The question for Cs2CoSe2 (Ibam) is this: at which biaxial strain in the (100) plane does its volume per atom come to 32.9 Å³, within 0.1 Å³? Calculations with PBEsol in the unnamed plane-wave code will tell us. In answering this, we are restricted to the settings at which a run can be made, namely -1.6, -0.8, 0, +0.8 and +1.6 %.

We begin at -0.8 %, where the calculation yields 33.2 Å³. To correct a value that is too high, we use the fact that stretching a crystal usually gives it more volume. It points to -1.6 % as the next setting, for which we find 32.9 Å³. Since this is within the tolerance of the target, the search ends at this point.